# Which pressure gives InCuO2 (P4mm) the volume per atom I wanted

The question is at which pressure the volume per atom of InCuO2 (P4mm) reaches 11.90 Å³, within 0.10 Å³. I answered it with PET-OMat-S calculations in UPET. My runs are limited to 0, 2, 4 and 8 GPa, with nothing in between.

I started at 4 GPa and got 12.20 Å³. So far the value is too high. We know that pressure lowers the volume per atom, so the next setting I tried was 8 GPa. It gave 11.63 Å³. So the search ends without a match. The neighbours 4 GPa and 8 GPa straddle 11.90 Å³, and neither is close enough. I would report 8 GPa, which gave 11.63 Å³, and note that a linear estimate places the target near 6.1 GPa.